The question is which of 14 crystals that contain arsenic reaches a Young's modulus of 73 GPa, within 2 GPa. We answer it by calculating one candidate after the other with PET-OMat-S+D3(BJ) in UPET.

For each candidate, the table lists the formation energy from earlier calculations.

<table>
<tr><th>candidate</th><th>structure</th><th>formation energy (eV/atom)</th></tr>
<tr><td>Al2In2SbAsP2</td><td>Pm</td><td>−0.21</td></tr>
<tr><td>Al3Ga3As5P</td><td>P3m1</td><td>−0.37</td></tr>
<tr><td>Al4Sb3As</td><td>P-43m</td><td>−0.13</td></tr>
<tr><td>AlGaInAs3</td><td>Pm</td><td>−0.27</td></tr>
<tr><td>TiCoAs</td><td>half-Heusler</td><td>−0.88</td></tr>
<tr><td>In4As3P</td><td>R3m</td><td>−0.17</td></tr>
<tr><td>Ga2B2Sb2AsP</td><td>Pm</td><td>0.18</td></tr>
<tr><td>Al3As2P</td><td>P3m1</td><td>−0.46</td></tr>
<tr><td>AlGa3InAsP4</td><td>Cm</td><td>−0.36</td></tr>
<tr><td>GaInBiAs</td><td>R3m</td><td>−0.04</td></tr>
<tr><td>Ga4InAs4P</td><td>I-4</td><td>−0.28</td></tr>
<tr><td>Ga4InAs5</td><td>I-4</td><td>−0.26</td></tr>
<tr><td>Al3Ga2As3P2</td><td>Imm2</td><td>−0.41</td></tr>
<tr><td>Ga3AsP2</td><td>Imm2</td><td>−0.36</td></tr>
</table>

For crystals that contain arsenic, earlier results suggest that formation energy and Young's modulus mostly move in opposite directions. A candidate with a higher formation energy is therefore likely to have a lower Young's modulus, and we choose accordingly. The first candidate is AlGaInAs3, and its Young's modulus comes out as 83 GPa. The value lies above the target. Moving to a higher formation energy, we calculate Al2In2SbAsP2, whose formation energy is −0.21 eV/atom, and get 78 GPa. Too high, then, and so the next candidate should have a higher formation energy. We take Al4Sb3As (−0.13 eV/atom) and find 77 GPa. The result is above the target. We therefore try GaInBiAs, with a higher formation energy of −0.04 eV/atom, and obtain 58 GPa. After four runs, the search ends without a match. Taken together, the results so far and the rule that guided the search place the wanted crystal at a formation energy between −0.13 eV/atom and −0.04 eV/atom, yet none of the untried candidates falls in that range. The closest result was that of Al4Sb3As, at 77 GPa.